### Locating a crystal with a chosen band gap among crystals that contain aluminium

The question here is which of 14 crystals that contain aluminium has a band gap of 3.4 eV to within 0.2 eV. We calculate the band gap candidate by candidate with revPBE, using ABINIT 10.8.3. The geometries used throughout were relaxed beforehand with PBE, a different method from the one used for the properties. The mean atomic mass of each candidate is already available, as the following table shows.

| candidate | structure | mean atomic mass (u) |
|---|---|---|
| RbHf2AlS4O2 | Cmmm | 62.97 |
| AlGa3P4 | P-43m | 45.01 |
| GaAlP2 | F-43m | 39.66 |
| Al5Sb2AsP2 | C2 | 51.53 |
| AlBSbAs | Pmm2 | 58.62 |
| Al3InSb2As2 | Cmm2 | 73.64 |
| AlN | NiAs type | 20.49 |
| ScAlN2 | P3m1 | 24.99 |
| TaAlO4 | I4_1md | 45.32 |
| Al3InSb4 | P-43m | 85.35 |
| AlN | P6_3/mmc | 20.49 |
| AlN | WC type | 20.49 |
| GaAl3N4 | Pm | 25.84 |
| AlPO4 | I-4 | 20.33 |

In earlier results for crystals that contain aluminium, candidates with a higher mean atomic mass mostly had a smaller band gap, so we let the mean atomic mass steer the search.

For AlN (NiAs type), the first candidate, we obtain 4.8 eV. To bring the result down, we pick a crystal with a higher mean atomic mass, namely GaAlP2 (39.66 u), and obtain 1.6 eV. Following a straight line through the previous two results, the target lies at a mean atomic mass of about 28.88 u. We therefore take GaAl3N4, whose mean atomic mass of 25.84 u is closest among the rest, and obtain 3.5 eV. The result falls within the tolerance, so this is the crystal the search was after.